Search over share of La replaced by Lu for a chosen volume per atom of LaS (rock salt)

I want the share of La replaced by Lu at which LaS (rock salt) has a volume per atom of 22.65 Å³, to within 0.30 Å³. The runs are PET-OMat-S calculations in UPET. I can only run the calculations at 0, 25, 50, 75 and 100 %.

At 100 % the first run gives 19.43 Å³.

Result of the first run too low, and that run used the extreme setting at its end of the range. So I can only move one way. 75 % gives 21.06 Å³.

Drawing a straight line through the last two results, I expect the target near 51 %. I run the closest setting, 50 %, and get 22.65 Å³.

That is inside the tolerance, and I need no further runs.